## Finding the thickness of a film with (110) faces at which Hf2TiC3 (I4/mmm) attains a chosen surface energy

Using PBEsol in the unnamed plane-wave code, I searched for the thickness of a film with (110) faces at which the calculated surface energy of Hf2TiC3 (I4/mmm) equals 1.853 J/m² to within 0.007 J/m². Calculations can be carried out only at the following settings: 4.5, 6.8, 9 and 11.3 Å.

I started the search at 4.5 Å, which gave 1.990 J/m².

Starting from an extreme setting gave a value that was too high. With every remaining setting on one side, 6.8 Å was tried next, and the result was 1.895 J/m².

This step went the right way but fell short, so the next run used 11.3 Å. It gave 1.854 J/m².

This is close enough to 1.853 J/m² to fall within the tolerance, so no further runs were needed.